Calculations with PBE in VASP were run on one candidate at a time to find which of 9 crystals that contain cadmium had a bulk modulus of 38 GPa, within 2 GPa. Earlier calculations had already given volume per atom for every candidate. These values are listed below.

```
candidate,structure,volume per atom (Å³)
Cd4Te2SeS,P3m1,32.041
ZnCd3O4,P-43m,15.779
MgCdTe2,R3m,35.353
Zn2CdS3,P3m1,22.097
CdAg,CsCl type,19.513
CdSe,P6_3/mmc,28.407
CdHgTeSe,Pmm2,33.382
Mg3Cd3TeSe2S3,P31m,27.496
SrCdF4,P4/mmm,15.262
```

Earlier results for crystals that contain cadmium showed that those with a larger volume per atom mostly had a lower bulk modulus. This guided the choice of candidates.

The search began with Mg3Cd3TeSe2S3, whose bulk modulus came out as 47 GPa.

To bring the value down toward the target, Cd4Te2SeS was taken next for its larger volume per atom of 32.041 Å³. The result was 41 GPa.

The last two results, joined by a straight line, suggested a volume per atom of about 34.313 Å³. The next run was therefore for CdHgTeSe, at 33.382 Å³, and gave 39 GPa.

This crystal met the tolerance, and the search ended with it. In total, three runs were made.